### On the dependence of the mean nearest-neighbour distance of BaCaTi2O6 (P4/mmm) on biaxial strain in the (110) plane

The question taken up next concerns BaCaTi2O6 (P4/mmm): which biaxial strain in the (110) plane gives it a mean nearest-neighbour distance of 2.077 Å, to within 0.001 Å? It is settled by calculations with rigid-ion Morse in LAMMPS. Calculations are available at -2.4, -1.6, -0.8 and 0 % and at no other settings.

Starting at 0 % gives a value of 2.106 Å. With the current result too high, the next step follows from the fact that stretching a crystal usually moves its atoms apart. That step is -0.8 %, and its value is 2.096 Å. A straight line through the last two runs reaches the target at about -2.32 %. The nearest available setting is -2.4 %, which gives 2.077 Å. Thus -2.4 % is the setting sought, with a value of 2.077 Å, found after three runs.